In this example we had 16 crystals that contain silicon and wanted to find one with a density of 7.82 g/cm³, within 0.30 g/cm³. We calculated the density with PBE in the unnamed code, one candidate at a time.

To guide the search, we used the mean atomic mass, which was already known for all candidates. The table below gives it.

```
candidate	mean atomic mass (u)
Ni2SiGe (P2_1/m)	54.5
Si2GeN4 (P2_1/m)	26.4
Si4GeC5 (P3m1)	24.5
PdPtSi (P3m1)	109.9
HfNb3Si4 (Pmm2)	71.2
ZrHfSi2S2 (Imma)	65.0
TiTaNbSi6 (P2)	54.5
ZrSi2 (Fddd)	49.1
Co2PtSi6 (Immm)	53.5
LuNbSiGeO8 (I-4m2)	41.4
HfSi2O6 (C222)	36.7
TiPd6Si3Ge3 (P3m1)	76.0
Ni3RuSi8 (C2/m)	41.8
WSiGe (I4mm)	94.9
Y2Si2O7 (P2_1/c)	31.5
Si8GeSnC2 (Cm)	36.7
```

Among crystals that contain silicon, a higher mean atomic mass had mostly gone together with a higher density in earlier results. This pattern helped us decide which candidate to try.

We began with Si2GeN4 and obtained a density of 3.88 g/cm³.

Too low. We moved to a crystal with a higher mean atomic mass and chose HfNb3Si4, at 71.2 u. Its result was 7.22 g/cm³.

We drew a straight line through the last two results. It reached the target at a mean atomic mass of about 79.2 u, so we took TiPd6Si3Ge3, the closest remaining candidate at 76.0 u. It gave 7.94 g/cm³.

That was close enough, and we had found the crystal we were after.